# Pressure as a means to set the mean nearest-neighbour distance of TiN (rock salt)

Using VASP 6.6.1 with r2SCAN, we search for the pressure that brings the mean nearest-neighbour distance of TiN (rock salt) to 2.114 Å within 0.001 Å. Calculations are available only at 0, 2.5, 5, 7.5 and 10 GPa.

At 0 GPa, the result is 2.120 Å.

With the value too high, the next step follows from physics: pressure usually brings the atoms closer together. Hence 2.5 GPa, giving 2.114 Å. With this result within tolerance, the search for 2.114 Å ends.